### TaNbRu2 (P4/mmm): setting the volume per atom by means of the biaxial strain in the (001) plane

The question is at which biaxial strain in the (001) plane the volume per atom of TaNbRu2 (P4/mmm) reaches 16.393 Å³, within 0.020 Å³. Calculations with PET-OMat-S in UPET provide the answer. Calculations are available only at -1.6, -0.8, 0, +0.8 and +1.6 %, so the search is confined to these settings.

A first run at 0 % produces 16.173 Å³. It is known that stretching a crystal usually gives it more volume. As the result so far was too low, the search continued with +1.6 %, yielding 16.386 Å³. This lies within the tolerance, and the search ended there.